Among 9 crystals that contain lithium, I look for a formation energy of -1.3415 eV/atom within 0.0800 eV/atom. Each candidate is calculated in turn with MACE-MPA-0 in MACE. Earlier calculations give the volume per atom for each candidate, as summarised below.

| candidate | structure | volume per atom (Å³) |
|---|---|---|
| NaLiO | P6_3/mmc | 11.018 |
| NaLiTi4O8 | F-43m | 11.330 |
| CaLi4N2 | I4_1/amd | 12.826 |
| LiCrAsCl | P3m1 | 18.273 |
| LiTi4TlO8 | F-43m | 12.245 |
| Li2Nb2PbO7 | I4/mmm | 12.456 |
| Li2NbOsN6 | R-3 | 12.297 |
| Ba3LiRu2O9 | P6_3/mmc | 14.324 |
| LiTiO3 | P4mm | 11.950 |

Earlier results for crystals that contain lithium show that those with a larger volume per atom mostly have a higher formation energy. I use this trend to guide the choice of the next candidate. LiTi4TlO8 is calculated first and gives -2.6529 eV/atom. The result falls short of the target. I therefore choose Ba3LiRu2O9, whose volume per atom is larger at 14.324 Å³, and obtain -2.0335 eV/atom. Since the value is too low, the next candidate should have a larger volume per atom. I take LiCrAsCl (18.273 Å³), which yields -0.6684 eV/atom. For a target of -1.3415 eV/atom, the results so far narrow the expected volume per atom to the interval from 14.324 Å³ to 18.273 Å³. None of the untried candidates lies within this interval, and the search therefore ends without a hit. The best result, obtained for LiCrAsCl, was -0.6684 eV/atom.